Matching a target substitution energy within point defects in crystals that contain indium

Which of 9 point defects in crystals that contain indium reaches a substitution energy of 0.86 eV within 0.05 eV? We answer this by calculating each candidate in turn with MACE-MPA-0 in MACE.

The table below lists the change in volume per atom of every candidate from earlier calculations.

```
candidate   crystal structure                                                             defect  change in volume (%)
Al2InP3                  P3m1                                         Sn-doped, cell of 24 atoms                 1.957
GaInSb2                   R3m                                         Ge-doped, cell of 32 atoms                -0.800
Mg2InAgTe4              I-42m                                         Pb-doped, cell of 40 atoms                 1.657
GaInAs2                   R3m                                          P-doped, cell of 28 atoms                -0.951
In3SbP2                  P3m1  S-doped, +2% biaxial strain in the (0001) plane, cell of 24 atoms                -1.610
InP               zinc blende                                         Ir-doped, cell of 32 atoms                -2.404
Sc6In2O                 Fm-3m                                         Pb-doped, cell of 36 atoms                 0.314
InPd5P                 P4/mmm                                         As-doped, cell of 28 atoms                 1.126
InTe                   I4/mcm                                         Al-doped, cell of 32 atoms                -0.537
```

Earlier work on point defects in crystals that contain indium shows the substitution energy mostly rising together with the change in volume per atom, so candidates with a larger change in volume per atom are expected to have a higher substitution energy.

The first candidate is S-doped In3SbP2, and its substitution energy comes out as -0.81 eV.

Since the value lies below the target, we choose a larger change in volume per atom and calculate Sn-doped Al2InP3 (1.957 %), which gives 1.41 eV.

A linear estimate from the last two results suggests a change in volume per atom of about 1.073 %. Among those left, As-doped InPd5P is nearest, at 1.126 %. Its result is 0.55 eV.

From a linear estimate, the target lies at a change in volume per atom of about 1.426 %. Among the candidates left, Pb-doped Mg2InAgTe4 is closest with 1.657 %, giving 0.67 eV.

The screening stops at this point. For the target of 0.86 eV, the results so far and the guiding rule call for a change in volume per atom between 1.657 % and 1.957 %. None of the candidates still untried lies in that interval. Of the crystals computed, Pb-doped Mg2InAgTe4 comes closest, with 0.67 eV.